# Setting the mean nearest-neighbour distance of PbSnS2 (Cm) through the biaxial strain in the (010) plane

At which biaxial strain in the (010) plane does the mean nearest-neighbour distance of PbSnS2 (Cm) reach 2.760 Å, within 0.006 Å? We answer this with PBEsol calculations in VASP 6.6.1. The available settings are -4.5, -3, -1.5 and 0 %. No other settings can be run.

The first run, at 0 %, gives 2.881 Å. The current result is too high. It is known that stretching a crystal usually moves its atoms apart. This points to -1.5 %, which gives 2.847 Å. From a straight line through the last two points, the target lies at about -5.3 %. The run at -4.5 % gives 2.763 Å. That is close enough to 2.760 Å. No further runs are needed.